**How the thickness of a film with (111) faces sets the electron affinity of SrCl2 (fluorite)**

We look for the thickness of a film with (111) faces that brings the electron affinity of SrCl2 (fluorite) to 1.98 eV, with a tolerance of 0.01 eV. The calculations use PBE+D4 as implemented in the unnamed code. The choice is restricted to the settings 4, 8, 12 and 16 Å, since runs are possible at these values only.

The search begins at 4 Å, with a result of 2.24 eV. Next came 12 Å, which gave 2.00 eV. It was chosen because the first run, made at the outermost setting, had produced a value that was too high, leaving only the settings on one side. We are heading in the right direction but are not there yet. A run at 16 Å, further along, gives 1.98 eV. Since this lies within the tolerance, no further runs are needed.